A search among point defects in crystals that contain gallium for a given substitution energy

Which of 13 point defects in crystals that contain gallium reaches a substitution energy of 1.0 eV within 0.2 eV? We answer this by calculating each candidate in turn with PBE in Quantum ESPRESSO 7.5. Previous calculations supply the change in volume per atom for each candidate, listed here.

| candidate | crystal structure | defect | change in volume (%) |
|---|---|---|---|
| Ga3In3As4P2 | C222 | C-doped, cell of 24 atoms | −4.0 |
| GaAlN2 | R3m | Pb-doped, cell of 28 atoms | 4.3 |
| TiGaCu6 | P4/mmm | Hg-doped, cell of 32 atoms | 1.5 |
| GaN | zinc blende | C-doped, cell of 32 atoms | 0.7 |
| AlGaIn2N4 | I-4 | Si-doped, cell of 32 atoms | −0.8 |
| GaPt6Bi | P4/mmm | Ge-doped, cell of 32 atoms | 0.7 |
| GaIn2P3 | P3m1 | Pb-doped, cell of 24 atoms | 2.3 |
| AlGa2InO6 | R3 | Si-doped, cell of 40 atoms | 0.2 |
| Al5GaAs3P3 | Cm | Sb-doped, cell of 24 atoms | 2.1 |
| ScAlGa2O6 | R3 | Mg-doped, cell of 40 atoms | −0.5 |
| GaP | zinc blende | Pb-doped, cell of 32 atoms | 3.1 |
| AlGaIn2O6 | R3 | Cd-doped, cell of 40 atoms | 4.7 |
| Ga2PN | P-4m2 | O-doped, cell of 32 atoms | 0.8 |

The search draws on earlier results for point defects in crystals that contain gallium, in which the substitution energy is mostly higher where the change in volume per atom is larger.

The first candidate is Pb-doped GaP, and its substitution energy comes out as 2.3 eV.

Since the value lies above the target, we choose a smaller change in volume per atom and calculate Sb-doped Al5GaAs3P3 (2.1 %), which gives 0.8 eV.

It is the crystal the search is after, so no further candidate is checked.